Among 14 crystals of space group Pmmm that contain nickel, we seek one whose net spin moment per atom is 1.644 μB, to within 0.030 μB. Runs in VASP with r2SCAN give the net spin moment per atom candidate by candidate. The crystal structures come from an earlier relaxation with PBEsol. The density of states near the Fermi level of each candidate is known from earlier calculations and appears below.

```
candidate    DOS within 0.2 eV of the Fermi level (states/eV per atom)
Fe2CoNi5                                                         0.427
Fe2Co3Ni2Pt                                                      0.639
CoNiCu2                                                          0.834
Mn2Ni5Pt                                                         0.511
MnFeNi5Pt                                                        0.458
MnFe2Ni5                                                         0.615
CoNi2Pt                                                          0.950
Fe2Ni5Pd                                                         0.626
Co2NiPt                                                          0.781
Mn2NiPt                                                          0.281
Fe2Ni3Au3                                                        0.873
CoNiPd2                                                          0.985
MnNi5PdPt                                                        0.885
MnCoNiPd                                                         0.540
```

Earlier results for crystals of space group Pmmm that contain nickel show a trend: as the density of states near the Fermi level grows, the net spin moment per atom mostly falls. This trend steers the choice of the next candidate.

The first candidate is Co2NiPt, with a net spin moment per atom of 1.247 μB. The result falls short of the target. We move to a lower density of states near the Fermi level and pick MnCoNiPd (0.540 states/eV per atom), which gives 1.645 μB. This crystal meets the target of 1.644 μB. The search ends after two runs.